The search looks among 11 crystals with the wurtzite structure for one with a density of 3.1 g/cm³, to within 0.3 g/cm³. Candidates are calculated one after the other with LDA in SIESTA. For each candidate, the mean atomic mass is already known:

| candidate | mean atomic mass (u) |
|---|---|
| WC | 97.93 |
| MgS | 28.18 |
| CdO | 64.20 |
| BN | 12.41 |
| MgSe | 51.64 |
| CdSe | 95.69 |
| InP | 72.90 |
| CdTe | 120.00 |
| InAs | 94.87 |
| GePb | 139.91 |
| HfN | 96.25 |

In earlier results for crystals with the wurtzite structure, mean atomic mass and density have mostly risen together, a higher mean atomic mass going with a higher density. This helps decide which candidate to try.

For the first candidate, GePb, the result is 7.5 g/cm³. That is too high, so a crystal with a lower mean atomic mass comes next: CdSe, whose mean atomic mass is 95.69 u. It gives 5.8 g/cm³. A straight line through the last two results puts the target at a mean atomic mass of about 25.46 u. Among the crystals left, MgS comes nearest, at 28.18 u, and gives 2.1 g/cm³. By a linear estimate from the last two results, the target lies near a mean atomic mass of 46.43 u. The closest remaining candidate is MgSe (51.64 u), which gives 3.3 g/cm³. With this result the target is met, and the search among the crystals is complete.